Task: find the biaxial strain in the (001) plane at which the density of Na9Ga4 (Cmcm) reaches 2.271 g/cm³, within 0.007 g/cm³. Calculations with PBEsol in the unnamed code answer this. Calculations can be set up at 0, +1, +2 and +3 % and at no other settings.

The first run, at 0 %, gives 2.404 g/cm³. The current value is too high, and stretching a crystal usually lowers its density. The search therefore moves to +1 %. The result there is 2.360 g/cm³.

A linear estimate from the last two runs puts the target at about +3.0 %. The run at +3 %, the closest setting, gives 2.273 g/cm³. That meets the target within the tolerance. The search stops here after three runs.